Task: find which of 13 crystals that contain molybdenum has a density of 6.94 g/cm³, within 0.20 g/cm³. Density calculated one candidate at a time with r2SCAN in VASP. Listed below: candidates and mean atomic mass (known beforehand).

| candidate | structure | mean atomic mass (u) |
|---|---|---|
| WMoC2 | Pmm2 | 76.0 |
| HfTiMo2Si4 | Pm | 66.3 |
| TiMoGe | R3m | 72.1 |
| TiMoN2 | Pmm2 | 43.0 |
| Nb3Mo3CN5 | P4mm | 54.1 |
| W3MoO12 | P4/mmm | 52.5 |
| MoAs2 | C2/m | 81.9 |
| WMo6C7 | P-6m2 | 60.3 |
| BaMoO3 | cubic perovskite | 56.3 |
| VMoAs2 | P3m1 | 74.2 |
| TaNbMo6 | P4/mmm | 106.2 |
| NbMoO4 | Pmn2_1 | 42.1 |
| NaMoF6 | Fm-3m | 29.1 |

Previous results for crystals that contain molybdenum: higher mean atomic mass, mostly higher density. Used to order the candidates. Start with MoAs2: 8.01 g/cm³. Above target. The next candidate, TiMoGe, has a lower mean atomic mass of 72.1 u and returns 6.81 g/cm³. That meets the target of 6.94 g/cm³, so this crystal is the one looked for. Stopped after two runs.